## In-plane stress of Ti2CS (P6_3/mmc) as a function of biaxial strain in the (0001) plane

We search for the biaxial strain in the (0001) plane that brings the in-plane stress of Ti2CS (P6_3/mmc) to 3.912 GPa within 0.800 GPa, using PBEsol in the unnamed code. We can run calculations only at -2, -1, +1 and +2 %.

A first calculation at -1 % returns -4.091 GPa. The current result is too low, and more stretching needs more tensile stress. The search therefore tries +2 % next and obtains 7.391 GPa. The straight line through the two latest runs hits the target at about +1.1 %. We take +1 %, the nearest setting, and obtain 3.820 GPa. That meets the target of 3.912 GPa within the tolerance, and the search stops.